Finding the share of Al replaced by Ga that gives LiAlO2 (R-3m) a target band gap

The task is to find the share of Al replaced by Ga at which LiAlO2 (R-3m) has a band gap of 7.57 eV, to within 0.20 eV. The calculations use G0W0@PBE in VASP 6.6.1. The structures used here had already been relaxed with another method, PBEsol. Only 0, 33.3, 66.7 and 100 % can be chosen as settings for a run.

At 100 %, the starting point, the result is 6.05 eV. With the first run at one end of the range giving too low a value, the search can only continue toward the other end. The next step is 66.7 %, which yields 6.76 eV. The linear estimate from the two latest results is about 29 %. The closest setting to that is 33.3 %, which gives 7.71 eV. With this, we are within the tolerance of the target, and no further runs are needed.